The search seeks, among 13 nitrogen-doped crystals, one with a maximum gap near the Fermi level of 1.268 eV to within 0.100 eV, calculating each candidate in turn with r2SCAN+rVV10 in the unnamed code.

The change in volume per atom of each candidate, known from earlier calculations, is listed below.

```
candidate     crystal structure                     defect  change in volume (%)
TaNbO5                       Pm  N-doped, cell of 28 atoms                 −0.06
ZrO2                   I4_1/amd  N-doped, cell of 30 atoms                  0.61
CaCO3                      R-3c  N-doped, cell of 40 atoms                  0.61
NiIClO8                      R3  N-doped, cell of 33 atoms                  0.33
MoO3                     P2_1/m  N-doped, cell of 32 atoms                  0.36
CrO3                       Ama2  N-doped, cell of 32 atoms                  0.94
RbCOF3                   P2_1/c  N-doped, cell of 24 atoms                  1.13
CrIn2TeO8                  Cmmm  N-doped, cell of 24 atoms                  0.40
Mg2VO3                     Immm  N-doped, cell of 36 atoms                  0.02
Al2AsP                     P3m1  N-doped, cell of 48 atoms                 −2.56
BaSr2MgGe2O8              P-3m1  N-doped, cell of 28 atoms                  0.58
Li3AsO4                  Pmn2_1  N-doped, cell of 32 atoms                  0.98
HfS2                  CdI2 type  N-doped, cell of 27 atoms                 −2.72
```

In earlier results for nitrogen-doped crystals, those with a larger change in volume per atom mostly showed a larger maximum gap near the Fermi level. Candidates are chosen with this in mind. Calculation begins with N-doped Li3AsO4, whose maximum gap near the Fermi level is 2.563 eV. To lower the result, N-doped TaNbO5, with a smaller change in volume per atom of −0.06 %, is calculated next: 1.350 eV. This crystal meets the criterion, and the search concludes after two runs.